Finding the biaxial strain in the (001) plane at which Co3Ni3Pt2 (P-4m2) reaches a target strain normal to the plane

At which biaxial strain in the (001) plane does the strain normal to the plane of Co3Ni3Pt2 (P-4m2) come to 2.468 %, within 0.200 %? This was determined from EAM calculations in LAMMPS. Within this study, runs can be made at -1.6, -0.8, +0.8 and +1.6 % and at no other setting.

The first run, at -0.8 %, gives 1.173 %. At this stage the result was too low. It is known that a crystal that is stretched in a plane usually gets thinner across it, so -1.6 % was chosen next, giving 2.330 %. This lies within the tolerance, and the search for 2.468 % ended after two runs.